Finding the strain along [001] under uniaxial stress that gives Na2Se (antifluorite) a chosen density

We look for the strain along [001] under uniaxial stress that brings the density of Na2Se (antifluorite) to 2.682 g/cm³, with a tolerance of 0.004 g/cm³, using PET-OMAD-S calculations in UPET 0.3.1. Calculations are possible at -3, -1.5, 0, +1.5 and +3 %, but not at any setting in between.

We start at 0 %, which gives 2.660 g/cm³.

At this stage the value is too low. We know that stretching a crystal usually lowers its density, so we move to -1.5 % and obtain 2.680 g/cm³. As this falls within the tolerance, we stop the search, having made two runs in total.